The strain along [111] under uniaxial stress that gives Mo (bcc) a chosen density

At which strain along [111] under uniaxial stress does the density of Mo (bcc) reach 10.15 g/cm³? A deviation of 0.01 g/cm³ is allowed. The runs use EAM in LAMMPS. The settings at which a calculation may be performed are restricted to -1.2, 0, +1.2 and +2.4 %.

Start at +2.4 %. The result is 10.10 g/cm³.

So far the result was too low. It is known that stretching a crystal usually lowers its density. That pointed to 0 % as the next setting. The run gave 10.19 g/cm³.

A linear estimate puts the target near +1.1 %. The nearest setting available is +1.2 %. There the result is 10.15 g/cm³.

This result is within the tolerance. In total the search used three runs.